This section searches 14 crystals of three elements for one with a maximum zone-centre phonon frequency without LO shift of 877.32 cm⁻¹ within 30.00 cm⁻¹. Each candidate's maximum zone-centre phonon frequency without LO shift is calculated in turn with SevenNet-0, using SevenNet.

Earlier calculations give the following values of mean nearest-neighbour distance for the candidates.

| candidate | structure | mean nearest-neighbour distance (Å) |
|---|---|---|
| GaAuO2 | P3m1 | 1.9797 |
| PtIrSi2 | Pmn2_1 | 2.4117 |
| ZrHfN2 | C2 | 2.2611 |
| HgSO4 | F-43m | 1.6093 |
| Al5CuIr | P-6m2 | 2.6439 |
| RbCdBr3 | P6_3/mmc | 3.0229 |
| Rb3CuO2 | R-3c | 2.3649 |
| Mn2FePt | P4/mmm | 2.5396 |
| Ba4SrO5 | I4/mmm | 2.6764 |
| TiHgN2 | P3m1 | 1.9539 |
| CuAg11Sn4 | Pm | 2.9352 |
| GdLuO3 | P3m1 | 2.2610 |
| Cu3AuSn4 | P2/m | 2.6613 |
| VSiGe | I4mm | 2.6089 |

Previous results show a tendency, within crystals of three elements, for a larger mean nearest-neighbour distance to go with a lower maximum zone-centre phonon frequency without LO shift. This informs the order in which candidates are examined.

First to be calculated is Cu3AuSn4, with a maximum zone-centre phonon frequency without LO shift of 206.86 cm⁻¹. The result lies below the target. The next choice, TiHgN2, has a smaller mean nearest-neighbour distance of 1.9539 Å and gives 887.05 cm⁻¹. That matches the target of 877.32 cm⁻¹ to within tolerance, so this crystal is the one sought, found after two runs.